The aim was to find the share of Zn replaced by Mg for which the band gap of Zn4CdO5 (Cm) equals 1.345 eV to within 0.080 eV. To this end, PBE calculations were run with CP2K. Runs are available at 0, 25, 50, 75 and 100 % only.

Initially, 0 % was used, and 0.323 eV was obtained. A value below the target was obtained in the first run, which used a setting at one end of the range. The search is therefore continued on the one remaining side, with 25 %. The result is 0.725 eV. The last two results, joined by a straight line, place the target at about 64 %. At 75 %, the nearest setting available, 1.504 eV was obtained. Since the target is bracketed by the runs at 25 % and 75 %, 50 % was chosen as an intermediate setting. It yielded 1.083 eV. The search is ended without a suitable setting. For the neighbouring settings 50 % and 75 %, results on either side of 1.345 eV were obtained, and neither lies within the tolerance. The nearest result, 1.504 eV, was given by 75 %. Linear interpolation between the two places the target at about 66 %.